Among 11 crystals that contain tin, we look for an effective electron mass of 0.29 mₑ, with a tolerance of 0.01 mₑ. The effective electron mass is calculated with PBEsol in the unnamed plane-wave code, one crystal after another. The table below lists the minimum direct gap of each candidate, taken from earlier calculations.

```
candidate      structure  minimum direct gap (eV)
HfSiSnO6              P2                      3.5
Zr3SnPb2O9         P-3m1                      2.2
SiGe3Sn2N8            Cm                      1.1
SrCaSn2O6          Fm-3m                      1.5
Ba2TiSnO6           Amm2                      2.7
Hf4SiGeSn2O16      P-4m2                      3.3
HfSnS4                Cm                      0.6
LaNbSn2O6          Fm-3m                      1.2
Ge3Sn3N8            Imm2                      0.5
SnSiO4            C222_1                      3.0
ZnSi2SnO7             C2                      3.2
```

Among crystals that contain tin, a larger minimum direct gap has in earlier results mostly gone with a larger effective electron mass, and we use this to pick the next candidate.

1. We start with SnSiO4, which gives 0.55 mₑ.
2. Too high, so we pick a smaller minimum direct gap. For SrCaSn2O6, with 1.5 eV, we get 0.21 mₑ.
3. Linear estimation from the last two results points to a minimum direct gap of about 1.9 eV. Next is Zr3SnPb2O9, closest at 2.2 eV, giving 0.29 mₑ.

This is the crystal we were after, which ends the search after three runs.